The target is a minimum direct gap of 3.8 eV, within 0.1 eV, among 12 crystals that contain gallium. Calculations with PBEsol in VASP 6.6.1 were done for one candidate at a time.

The mean nearest-neighbour distance of each candidate is already known from earlier calculations and is listed in the table below.

| candidate | structure | mean nearest-neighbour distance (Å) |
|---|---|---|
| LuAl2GaO6 | R3 | 1.9244 |
| Ga3AsP2O12 | C2 | 1.6343 |
| MgGa2SiO6 | P-6m2 | 1.8214 |
| GaP | P4_2/mnm | 2.3365 |
| AlGa3Sb2P2 | Pmm2 | 2.4611 |
| Ga5BP6 | P3m1 | 2.2505 |
| Al3Ga3InAs7 | Cm | 2.4643 |
| AlGaP2S8 | C2 | 2.0858 |
| Al3GaSb3As | Cm | 2.5668 |
| Al8Ga2Sb5AsP4 | C2 | 2.4778 |
| Ga4As3P | P-43m | 2.4047 |
| ScAl2GaO6 | Pm | 1.8597 |

For crystals that contain gallium, earlier results suggest that a larger mean nearest-neighbour distance usually goes with a smaller minimum direct gap. This trend helped to decide which candidate to try next.

1. I began with Ga5BP6, which gives 0.6 eV.
2. Since the result is too low, I moved to Ga3AsP2O12, whose mean nearest-neighbour distance is smaller at 1.6343 Å, and this gives 3.8 eV.

The result is within the tolerance of the target, which means this is the crystal being looked for. The search took two runs.